Question: at which strain along the line at right angles to a shortest lattice vector under uniaxial stress does the minimum direct gap of ZrSe2 (single layer) come to 0.674 eV, within 0.020 eV? I answer it with PBEsol calculations in VASP. I have no settings other than 0, +1.5, +3 and +6 % to work with.

Starting point +3 %. Result: 0.856 eV. That is above the target. I cannot yet tell the direction, so I run +1.5 % as well. Result: 0.954 eV.

The last two points, joined by a straight line, put the target near +5.8 %. Closest available: +6 %. It gives 0.671 eV. This result is within the tolerance, so no further runs are needed.